**The pressure at which HfTi2NiSi4 (Pm) reaches a set change in volume per atom**

The target is a change in volume per atom of −10.01 % for HfTi2NiSi4 (Pm), with a tolerance of 0.40 %. The setting varied is the pressure. Each run uses PBEsol in VASP 6.6.1. Calculations are available only at 5, 10, 15 and 20 GPa.

The starting point is 5 GPa. There the value is −3.86 %. The first run used an extreme setting. Its value was too high. Only settings on one side remain. The next run uses 10 GPa. It gives −7.15 %. A linear estimate gives about 14.3 GPa. The run is made at 15 GPa, as close as the settings allow. The result is −9.80 %. The result matches the target of −10.01 % within the tolerance. No further run is needed.